Target density of TaNb3P4 (C2) and the strain along [100] under uniaxial stress that yields it

The aim is to find the strain along [100] under uniaxial stress that brings the density of TaNb3P4 (C2) to 7.746 g/cm³, within 0.005 g/cm³. We answer this with PBEsol in VASP. The available settings are limited to 0, +0.75, +1.5 and +2.25 %.

Our starting point is +0.75 %, with a result of 7.776 g/cm³. So far the result is too high. From physics, stretching a crystal usually lowers its density. This points to +1.5 %, and the run gives 7.743 g/cm³. The search therefore ends after two runs, since the result falls within the tolerance.